Which of 15 films with (100) faces has an ionisation energy of 7.74 eV, within 0.20 eV? Calculations in VASP with HSE03 answer this, one candidate after another. The geometries come from an earlier relaxation with PBE, a separate method.

The following table lists the band gap of the candidates. Each value is taken from earlier calculations.

| candidate | crystal structure | film | band gap (eV) |
|---|---|---|---|
| Sc2Al3GaN6(100) | C2/m | 13.6 Å | 1.53 |
| Ga3Sb2As(100) | Imm2 | 8.6 Å | 1.19 |
| Li3AgBrCl3(100) | I4mm | 10.3 Å | 3.94 |
| ZrO2(100) | P4_2/nmc | 9.1 Å | 4.05 |
| Ga2SbP(100) | Pmn2_1 | 8.3 Å | 1.72 |
| NaBiS2(100) | Fdd2 | 8.1 Å | 2.30 |
| ZrTiO4(100) | I-4m2 | 7.8 Å | 4.21 |
| SiGe(100) | Pmma | 9.9 Å, H-capped | 1.58 |
| TiO2(100) | Pbcn | 6.9 Å | 3.72 |
| SiGe2(100) | I-4m2 | 8.0 Å, H-capped | 1.72 |
| CdBiS2Br(100) | C2/m | 13.2 Å | 1.35 |
| Zr3Hf2O10(100) | – | 9 Å, Hf at the surface | 4.24 |
| Sc2GeTe4(100) | I-4m2 | 8.9 Å | 0.99 |
| HfTiO4(100) | I-4m2 | 7.8 Å | 4.24 |
| SiGeO4(100) | Cmmm | 12.3 Å | 3.99 |

Earlier results for films with (100) faces show a pattern. Those with a larger band gap mostly have a higher ionisation energy. This guides our choice among them.

First, Li3AgBrCl3(100) is calculated. Its ionisation energy is 6.74 eV.

The value is too low. We therefore choose a crystal with a larger band gap. That crystal is HfTiO4(100), with 4.24 eV. It gives 7.76 eV.

This value is close enough to 7.74 eV. The search is complete after two runs.